Finding the biaxial strain in the (110) plane that gives SnSe (rock salt) a target in-plane stress

Which biaxial strain in the (110) plane brings the in-plane stress of SnSe (rock salt) to 2.257 GPa, within 0.200 GPa? Calculations with PBE in SIESTA 5.4.2 can answer this. It should be said that the calculations are restricted to -2.4, -1.2, +1.2 and +2.4 %.

At -2.4 %, the calculation gives -2.578 GPa. Because more stretching needs more tensile stress, and the current value is too low, the appropriate next step is +1.2 %. The run there gives 1.099 GPa. Linearly, the target would be reached at about +2.3 %. The nearest setting available is +2.4 %, and it yields 2.161 GPa. This meets the target within the tolerance. The search is complete after three runs.